## Screening of crystals that contain carbon for a target Young's modulus

The question addressed was which of 12 crystals that contain carbon attains a Young's modulus of 231.7 GPa, within 20.0 GPa. The Young's modulus was calculated successively for single candidates, using MACE-MPA-0 with MACE 0.3.16.

Values of volume per atom from earlier calculations are collected below for all candidates.

```
candidate  structure  volume per atom (Å³)
Hf3NbC4        Pm-3m                  12.3
HfNbCN          P3m1                  11.6
GeSnPb5C5         Cm                  20.2
Si2GeSnC2       P3m1                  15.8
ZrHfSiC       P4/mmm                  16.2
HfNb3C2N2      P-6m2                  11.3
Hf5C2N3         C2/m                  11.9
SrC2            C2/c                  19.3
Nb4C3N          Fmm2                  11.6
Zr3C          P6_322                  18.8
Ti2NbMoC4       Cmm2                  10.9
MnCrB7C           Pm                   7.3
```

Since, for crystals that contain carbon, a larger volume per atom has mostly been accompanied by a lower Young's modulus in earlier results, candidates are chosen with this in view.

A first calculation for MnCrB7C gave 466.6 GPa. Since the last result was too high, a candidate with a larger volume per atom was taken. For Hf3NbC4 (12.3 Å³), 497.4 GPa was obtained. The result for Hf3NbC4 moved away from the target, contrary to the rule of thumb. The volume per atom is therefore not the only factor, and the search was continued. A result above the target was obtained, so Zr3C was selected, having a larger volume per atom of 18.8 Å³. The calculation gave 105.5 GPa. A linear estimate from the last two results indicated a volume per atom of about 16.7 Å³. The nearest remaining candidate, ZrHfSiC (16.2 Å³), yielded 238.5 GPa. The target of 231.7 GPa is thus met within the tolerance, and the search is concluded after four runs.